## Adjusting biaxial strain in the (0001) plane to reach a target mean nearest-neighbour distance in W6Mo (R-3)

For W6Mo (R-3), the question is which biaxial strain in the (0001) plane gives a mean nearest-neighbour distance of 2.73 Å, with a tolerance of 0.01 Å. The runs use EAM in LAMMPS 22 Jul 2025. Calculations are available only at 0, +1.5, +3 and +4.5 %.

At +4.5 %, the first calculation gives 2.66 Å. The search began at the end of the range of settings, where the result came out too low. This leaves settings on one side only. With +1.5 % the calculation gives 2.71 Å. On a straight line through the last two runs, the target falls at roughly +0.3 %. The next run is therefore at 0 %, which gives 2.74 Å. This meets the target of 2.73 Å within the tolerance, which ends the search.